### Al2CuRu (Cmme): finding the strain along [100] under uniaxial stress that gives the wanted transverse strain

This report tracks a search: we vary the strain along [100] under uniaxial stress for Al2CuRu (Cmme) until its transverse strain reaches -0.56 % within 0.05 %, calculating with PBEsol in VASP 6.6.1. At present the workflow accepts just the settings -2.4, -1.2, +1.2 and +2.4 %.

The first result is -0.26 %, at +1.2 %. The current value is too high, and a crystal that is stretched in one direction usually shrinks across it. The next run therefore uses +2.4 % and returns -0.53 %. This lies within the tolerance, and the search closes after two runs.